The aim is to find, among 13 crystals of space group P-6m2, one with a density of 4.23 g/cm³ within 0.30 g/cm³. Candidates are calculated one by one using CHGNet 0.3.0 in the chgnet package.

Each candidate's mean atomic mass has already been determined and is shown in the following table.

| candidate | mean atomic mass (u) |
|---|---|
| Ti9Nb | 52.37 |
| Fe2BiP | 87.91 |
| TiMoN2 | 42.96 |
| MgZnO2 | 30.42 |
| Co3Rh | 69.93 |
| Ni3GeS4O | 43.66 |
| Ni2SeS | 57.10 |
| Co3Ge2 | 64.41 |
| Co4SiGe | 56.07 |
| TaMoN2 | 76.23 |
| Fe7Ge4 | 61.95 |
| HfWN2 | 97.59 |
| Pd4SiGe | 87.73 |

The choice of candidate is guided by earlier results for crystals of space group P-6m2: in these, the mean atomic mass and density mostly rise together, so a higher mean atomic mass points to a higher density.

1. The search starts with Fe2BiP. Its density comes out at 9.02 g/cm³.
2. As the value exceeds the target, a crystal with a lower mean atomic mass is chosen next. This is Co4SiGe, at 56.07 u, and the result is 8.36 g/cm³.
3. The result lies above the target. We therefore move to a lower mean atomic mass and try MgZnO2 (30.42 u), which gives 4.36 g/cm³.

With this result inside the tolerance, the crystal sought has been found.